The task is to find the biaxial strain in the (100) plane at which CaZrTa2O8 (C2) has a density of 7.165 g/cm³, within 0.010 g/cm³, using MACE-MPA-0 calculations in MACE 0.3.16. Runs are possible at -1.5, -1, -0.5 and 0 %, and at no other settings.

At −0.5 %, the starting point, the result is 7.136 g/cm³. It is well established that stretching a crystal usually lowers its density. Given that the current value is too low, −1.5 % is the natural next choice, and it yields 7.232 g/cm³. The last two points, joined by a straight line, suggest about −0.80 %. Taking the nearest setting, −1 %, the result is 7.184 g/cm³. The two neighbouring settings −1 % and −0.5 % straddle the target of 7.165 g/cm³, but neither result is close enough to count. The smaller miss belongs to −1 %, with 7.184 g/cm³. Joining the two results with a straight line puts the target at about −0.80 %.